The lattice parameter a of Li2S (antifluorite) as a function of share of S replaced by Cl

Calculations with r2SCAN, run in GPAW, were set up to find the share of S replaced by Cl at which the lattice parameter a of Li2S (antifluorite) reached 5.7341 Å, give or take 0.0009 Å. Only a fixed set of settings was available for the simulations: 0, 5, 7.69 and 12.5 %.

The initial run was made at 5 % and gave 5.7222 Å. Since the result fell short and a single run said nothing about the direction, 12.5 % was tried next. It gave 5.7340 Å. That was close enough to 5.7341 Å, and the search ended after two runs.